At what thickness of a film with (110) faces does the mean nearest-neighbour distance of AlCo (CsCl type) come to 2.4227 Å, within a tolerance of 0.0020 Å? Calculations with MEAM in LAMMPS are used to find out. Calculations for this entry are available only at 6, 10.1, 14.1 and 18.1 Å.

Starting at 14.1 Å, the calculation gives 2.4300 Å. The result is above what is sought. To learn which way the setting should change, a second calculation is done at 18.1 Å, which gives 2.4403 Å.

The last step went the wrong way, so the next run is at 10.1 Å, on the other side, and gives 2.4223 Å. This meets the target of 2.4227 Å within the tolerance, and the search is complete.